Reaching a chosen band gap in GaBAs2 (P-4m2) by adjusting biaxial strain in the (001) plane

Calculations with PBEsol in GPAW 26.7.0 are used to determine the biaxial strain in the (001) plane at which the band gap of GaBAs2 (P-4m2) comes to 0.53 eV, within a tolerance of 0.03 eV. For this question we are restricted to runs at -2, 0, +1 and +2 %.

At +1 %, the initial run gives a value of 0.42 eV. The value so far lies below the target. Since one run cannot show the direction to go, we try +2 % next and obtain 0.54 eV.

That is within the tolerance around the target of 0.53 eV, which brings the search to an end. The runs, interpolated, put the setting for exactly 0.53 eV at approximately +1.92 %.